Searching crystals of space group P3m1 for a target maximum zone-centre phonon frequency without LO shift

Among 11 crystals of space group P3m1, one with a maximum zone-centre phonon frequency without LO shift of 316.6 cm⁻¹, within 10.0 cm⁻¹, was searched for by calculating candidates one by one with MACE-MPA-0 in MACE 0.3.16.

Each candidate's mean atomic mass, known in advance, appears in the table below.

```
candidate     mean atomic mass (u)
Al7Co2Ni2Cu4                  45.2
Al8Sb3As3P2                   54.2
MnFe2NiGe2                    61.8
In3BN4                        51.4
NbMo7N8                       54.8
Zn5Hg3S8                      74.1
Ga2InAsP2                     65.2
CdHgPCl                       94.9
TiMoCN                        42.5
Cd3HgSeS3                     89.1
Ga2CO                         41.9
```

The choice of the next candidate was based on earlier results for crystals of space group P3m1, in which a higher mean atomic mass mostly accompanies a lower maximum zone-centre phonon frequency without LO shift.

1. With Ga2InAsP2 as the first candidate, the maximum zone-centre phonon frequency without LO shift is 350.2 cm⁻¹.
2. Next, Zn5Hg3S8 was chosen for its higher mean atomic mass of 74.1 u, since the previous value was too high. It yields 311.9 cm⁻¹.

Zn5Hg3S8 meets the target with 311.9 cm⁻¹, after two runs.